## The pressure at which CuBiH4 (Cmmm) reaches a target mean nearest-neighbour distance

The aim is to find the pressure at which the mean nearest-neighbour distance of CuBiH4 (Cmmm) reaches 1.765 Å, to within 0.001 Å. This is determined from calculations with PBE+D3(BJ) in VASP. Calculations are available only at 0, 1, 2 and 4 GPa.

The initial calculation, at 0 GPa, returns 1.771 Å. At this stage the result is too high. It is known that pressure usually brings the atoms closer together, so the search moved to 2 GPa, which gave 1.759 Å.

A straight line through the last two runs reaches the target at about 1.0 GPa. The nearest available setting is 1 GPa, which gives 1.765 Å. With 1.765 Å at 1 GPa, the target of 1.765 Å is reached. In total, three runs were made.

The table below gives every run, in chronological order.

```
pressure (GPa)  mean nearest-neighbour distance (Å)
0                                             1.771
2                                             1.759
1                                             1.765
```